Target: ionisation energy of 5.201 eV, tolerance 0.050 eV, among 10 films that contain tellurium. Ionisation energy is computed per candidate, using PBE in CP2K 2026.2.

Band gap of the candidates, from earlier calculations:

| candidate | crystal structure | film | band gap (eV) |
|---|---|---|---|
| ZnTe(110) | zinc blende | 8.7 Å | 1.878 |
| Ge2TeS(010) | Cm | 12.1 Å | 1.018 |
| Sn4PbTe4Se(100) | I4mm | 6.8 Å | 0.239 |
| Sb4Te3Se3(110) | C2/m | 7.0 Å | 0.816 |
| YCuTeO(11-20) | P3m1 | 8.0 Å | 1.691 |
| Pb3TeSe2(100) | Immm | 9.6 Å | 0.751 |
| CdHgTeSe(11-20) | – | 9 Å, Te at the surface | 1.186 |
| SnTe(001) | rock salt | 16.0 Å | 0.429 |
| ZnCd3Te2Se2(11-20) | P3m1 | 6.7 Å | 1.837 |
| Mg4TeSe3(11-20) | R3m | 4.3 Å | 2.750 |

Among films that contain tellurium, earlier results link a larger band gap to a higher ionisation energy in most cases. The search uses this to pick the next candidate. YCuTeO(11-20) is run first and gives 4.154 eV. The result is below target, so ZnTe(110), with a larger band gap of 1.878 eV, is next. It gives 5.187 eV. Target met. This crystal ends the search after two runs.